We search 8 films that contain iodine for an electron affinity of 4.3 eV within 0.1 eV. The electron affinity of each candidate is calculated separately with PBE in GPAW. For each candidate, the band gap has been calculated before. These values are summarised in the table that follows.

| candidate | crystal structure | film | band gap (eV) |
|---|---|---|---|
| KI(110) | CsCl type | 12.3 Å | 3.054 |
| Li5I3Br2(110) | – | 11 Å, Br at the surface | 3.261 |
| BiSI(010) | Pnma | 8.3 Å | 2.138 |
| MgHf2IN3(110) | P4/mmm | 6.7 Å | 0.510 |
| CsI3(001) | Pnma | 10.5 Å | 1.921 |
| CsTlICl(110) | P4mm | 10.6 Å | 2.887 |
| Li5I3Cl2(110) | – | 11 Å, Cl at the surface | 2.930 |
| GaInBiI(10-10) | P6_3mc | 13.2 Å | 0.294 |

For films that contain iodine, earlier results link the band gap to the electron affinity. Those with a larger band gap mostly have a smaller electron affinity. The search makes use of this trend.

For CsI3(001), the first candidate, the electron affinity is 4.1 eV. The result is below the target. A smaller band gap is chosen next: MgHf2IN3(110), with 0.510 eV, which gives 4.3 eV. This value is within the tolerance. The search ends with this crystal, after two runs.